Dependence of the density of Ba2TiSi2O8 (P4bm) on biaxial strain in the (100) plane

The aim is to find the biaxial strain in the (100) plane for which Ba2TiSi2O8 (P4bm) has a density of 4.49 g/cm³, to within 0.01 g/cm³. Calculations with PET-MAD-S 1.6, carried out in UPET, serve this purpose. The set of permitted settings comprises -2.25, -1.5, -0.75 and 0 % and nothing beyond these.

At 0 %, the first run produces a value of 4.40 g/cm³. It is known that stretching a crystal usually lowers its density. As the value at this stage is too low, the search proceeds to -0.75 %, which gives 4.44 g/cm³.

A straight line fitted to the last two values meets the target at approximately -1.69 %. The run at -1.5 %, the setting closest to this estimate, returns 4.49 g/cm³. The target is thereby reached within the tolerance, and the search closes after three runs.